The aim is to find, among 15 crystals of three elements, one with a density of 5.53 g/cm³, give or take 0.30 g/cm³. Candidates are calculated one by one with PBEsol in Quantum ESPRESSO 7.5. Here is the mean atomic mass of every candidate, which is known beforehand.

\begin{tabular}{lrr}
\hline
candidate & structure & mean atomic mass (u) \\
\hline
ZnCo2S4 & spinel & 44.50 \\
Zr4CN & Cmmm & 65.15 \\
Rb2Sn2O5 & P4/mmm & 54.26 \\
HfVO4 & R-3m & 48.90 \\
Y2Mg3In3 & P-6m2 & 74.40 \\
Cd2PI & P3m1 & 95.67 \\
NaNbO3 & Amm2 & 32.78 \\
Zr3Ti2Ge3 & P6\_3/mcm & 73.41 \\
GaHO2 & R-3m & 25.68 \\
Hf5B4C & R-3m & 94.77 \\
SrCaF4 & R-3m & 33.95 \\
HfRuTe & half-Heusler & 135.72 \\
MgHfO3 & R32 & 50.16 \\
Hf3N2O3 & Cmcm & 76.44 \\
Nb3CN2 & P6\_322 & 53.12 \\
\hline
\end{tabular}

Among crystals of three elements, a higher mean atomic mass has mostly gone with a higher density in earlier results. That is used here to pick candidates.

We start with Zr3Ti2Ge3. Its density comes out at 6.91 g/cm³.

The result is above the target. Moving to a lower mean atomic mass, we try Rb2Sn2O5 (54.26 u), which gives 5.58 g/cm³.

This is the crystal we were looking for, found after two runs.